We want to know the share of Ti replaced by Hf for which the mean nearest-neighbour distance of TiSi2 (Fddd) comes to 2.64 Å within 0.01 Å. Calculations with PBE, carried out in Quantum ESPRESSO, will tell us. For this task, the runs have been set up at 0, 25, 50, 75 and 100 % and at no other settings.

A first run at 0 % gives a value of 2.54 Å.

Run one took an extreme setting and fell short. Settings on one side are all that is left. Trying 25 % gives 2.56 Å.

Since the last step helped but fell short, we take a further step to 50 %. The result is 2.60 Å.

A linear estimate from the last two runs puts the target at roughly 75 %. The nearest setting available is 75 %, which gives 2.61 Å.

That moved us towards the target without reaching it, so the next run is further on, at 100 %. It gives 2.64 Å.

This meets the target of 2.64 Å within the tolerance, and the search is complete.

The runs discussed so far are summarised below, in the sequence in which they were performed.

| share replaced (%) | mean nearest-neighbour distance (Å) |
|---|---|
| 0 | 2.54 |
| 25 | 2.56 |
| 50 | 2.60 |
| 75 | 2.61 |
| 100 | 2.64 |